To find which of 11 films with (100) faces that contain oxygen reaches an electron affinity of 2.854 eV within 0.200 eV, the candidates are calculated one after another with SIESTA 5.4.2 at the LDA level. Before these calculations, all structures were relaxed using PBEsol.

Earlier calculations provide the band gap for every candidate, as summarised below.

```
candidate        crystal structure    film  band gap (eV)
Sr2ZrHfO6(100)                I4/m  11.5 Å          3.776
LiNiO2(100)                   C2/m   4.7 Å          0.165
Li3Al2GaO6(100)               C2/m   4.3 Å          2.320
HfO2(100)                   Pca2_1   7.8 Å          3.936
GeO2(100)                   rutile   4.4 Å          2.509
SiO2(100)                   Pna2_1  10.2 Å          2.279
LiTaO3(100)                   Cmcm   9.9 Å          3.222
YScO3(100)                    C2/m  17.5 Å          3.658
Al2O3(100)                    C2/m  11.5 Å          4.378
MgSiO3(100)                   C2/m  15.5 Å          3.107
SrHfO3(100)                   Pnma   8.6 Å          3.679
```

The choice of candidates was guided by earlier results for films with (100) faces that contain oxygen, in which a larger band gap is mostly accompanied by a smaller electron affinity.

Beginning with LiTaO3(100), one obtains an electron affinity of 4.649 eV. Because the last value is too high, Al2O3(100) is chosen next for its larger band gap of 4.378 eV, yielding 2.965 eV. The crystal thus satisfies the requirement, and the search concluded after two runs.